Determination of the pressure at which TlGeN2 (P6_3/mmc) reaches a specified density

The question addressed here is what pressure gives TlGeN2 (P6_3/mmc) a density of 8.140 g/cm³, within 0.030 g/cm³. It is answered by a sequence of PET-MAD-S 1.6 calculations in UPET. Calculations are available only at the following settings: 0, 1.5, 3 and 6 GPa.

The initial setting is 6 GPa, and the corresponding result is 8.386 g/cm³. So far the result is too high. It is known that pressure raises the density. The search therefore moves to 1.5 GPa, which yields 7.975 g/cm³. A linear estimate based on the last two results places the target near 3.3 GPa. The closest setting that can be used is 3 GPa, and it yields 8.123 g/cm³. The deviation from the target is within the tolerance, and the search stops here.